### Finding the biaxial strain in the (0001) plane that gives Al3GaO6 (R3) a target minimum direct gap

We look for the biaxial strain in the (0001) plane at which Al3GaO6 (R3) has a minimum direct gap of 5.27 eV, within 0.02 eV, using PBEsol calculations in VASP 6.6.1. Before these calculations, the crystal structures had been relaxed with LDA. Calculations are available only at the following settings: -1.5, -0.75, 0, +0.75 and +1.5 %.

The first run, at -0.75 %, gives 5.34 eV. Since the result is too high and one run cannot tell the direction, a second run follows at 0 %. It gives 5.22 eV. No available setting reaches the tolerance. The results for -0.75 % and 0 %, which are neighbours, lie on either side of the target of 5.27 eV. Choosing the closer one gives 0 % with 5.22 eV. On a straight line between them the target lies at about -0.31 %.